### Tuning the lattice parameter c of LiH3CO3 (Pna2_1) by pressure

The aim of this series is to determine at which pressure the lattice parameter c of LiH3CO3 (Pna2_1) reaches 4.7016 Å, within 0.0060 Å. Calculations with PBE+D3(BJ) in the unnamed code are used to answer this. The available settings are limited to 0, 1, 2 and 4 GPa, and calculations at intermediate values are not possible.

The initial run was made at 1 GPa and produced 4.7913 Å. Because pressure usually shortens the lattice parameters, a value that is too high indicates which side of the range to pursue. The run at 2 GPa was chosen on that basis and yields 4.7599 Å. A straight line through the last two runs reaches the target at about 3.9 GPa. The nearest available setting is 4 GPa, which gave 4.7006 Å. This value agrees with the target of 4.7016 Å within the tolerance, and the search ends here.